This search covers 12 crystals that contain scandium. We seek a longitudinal speed of sound of 8.60 km/s within 0.20 km/s. Each candidate is calculated in turn with PET-MAD-S 1.6 in UPET 0.3.1.

Earlier calculations give the mean nearest-neighbour distance of each candidate:

| candidate | mean nearest-neighbour distance (Å) |
|---|---|
| Y2Sc5InN8 (P4/mmm) | 2.28 |
| ScAl3In4N8 (Cm) | 1.99 |
| ScAlAs2 (P3m1) | 2.50 |
| Sc2CS (R3m) | 2.21 |
| Sc2AlGa3N6 (P3m1) | 2.12 |
| NaScAg2AsP (P321) | 2.68 |
| Sc2AlIn3N6 (Fmmm) | 2.19 |
| ScInN2 (P4/nmm) | 2.24 |
| Sc4AlN5 (R-3m) | 2.19 |
| Sc3GaIn2N6 (P2/m) | 2.23 |
| Sc2Cu3Ru3C2 (Pmmm) | 2.14 |
| NaSc2AgTeSe3 (Pmmm) | 2.82 |

This trend holds for crystals that contain scandium in earlier results: a larger mean nearest-neighbour distance mostly means a lower longitudinal speed of sound. It guides the next choice.

1. A first calculation, for Y2Sc5InN8, gives 8.23 km/s.
2. Since the value is too low, we try Sc3GaIn2N6. Its mean nearest-neighbour distance of 2.23 Å is smaller. The result is 7.48 km/s.
3. Against expectation, Sc3GaIn2N6 moved the result away from the target. Mean nearest-neighbour distance is only part of the picture. The search continues. Since the value is too low, we try Sc2AlGa3N6. Its mean nearest-neighbour distance of 2.12 Å is smaller. The result is 8.55 km/s.

It meets the target within the tolerance. The search ends after three runs.